**Pressure and the band gap of Mg5ZnO6 (Cmmm)**

At which pressure does the band gap of Mg5ZnO6 (Cmmm) reach 3.21 eV, within 0.02 eV? Calculations with PBEsol+D3(BJ) in SIESTA 5.4.2 answer this question. Only the following settings are available for the runs: 0, 4, 8 and 12 GPa.

Starting at 0 GPa, the calculation yields 2.93 eV.

Because the opening run already used the outermost setting and came out too low, the search could move in one direction only. The next run used 8 GPa, with the result 3.21 eV.

With this, the search is complete after two runs.